**Adjusting thickness of a hydrogen-capped film with (111) faces to reach a target minimum direct gap for Si (diamond)**

This section determines the thickness of a hydrogen-capped film with (111) faces for which the minimum direct gap of Si (diamond) is 2.48 eV within 0.02 eV. All runs use HSEsol in VASP. The geometries were taken from earlier relaxations with PBE. Runs are available at 6.3, 9.5, 12.6 and 15.8 Å and at no intermediate or further settings.

A first run at 15.8 Å results in 2.32 eV. The first run used a setting at one end of the available range, and the result was too low. Only settings on one side are therefore left, and 12.6 Å was run next. It gave 2.38 eV. Since the value moved toward the target but did not reach it, the next run is at 9.5 Å, further in the same direction. It gives 2.49 eV. This is within the tolerance, so the search ends after three runs.